The search looks among 8 crystals of four elements for one with a mean nearest-neighbour distance of 2.1017 Å, within 0.0300 Å. Each candidate is calculated in turn with PBE in the unnamed plane-wave code. The mean atomic mass is already available for each candidate. It is shown in the table.

```
candidate    structure  mean atomic mass (u)
ZrWSb2O2            Cm                 91.76
RbYCr2O6        P4/mmm                 37.44
Ta2NbSi2Ge4       C222                 89.06
Si6GeSn2C3          Cm                 42.88
MnHg2ReO6        Fm-3m                 73.83
Ba6GaBiO2       P4/mmm                113.47
In6Sb2As3P        P3m1                 99.02
Na4ZnTe2Cl2     I4/mmm                 53.72
```

The search was guided by earlier results for crystals of four elements. In these, the mean nearest-neighbour distance is mostly larger where the mean atomic mass is higher.

Ba6GaBiO2 is calculated first. Its mean nearest-neighbour distance comes out as 2.9508 Å.

The value is too high. The search moves to a lower mean atomic mass. Na4ZnTe2Cl2, with 53.72 u, gives 2.7504 Å.

The result is too high. The next crystal, RbYCr2O6, has a lower mean atomic mass of 37.44 u. It yields 2.0551 Å.

From the last two results, a linear estimate gives a mean atomic mass of about 38.53 u. The next candidate is Si6GeSn2C3, with 42.88 u. It gives 2.0825 Å.

This crystal is the one sought. The search needed four runs in total.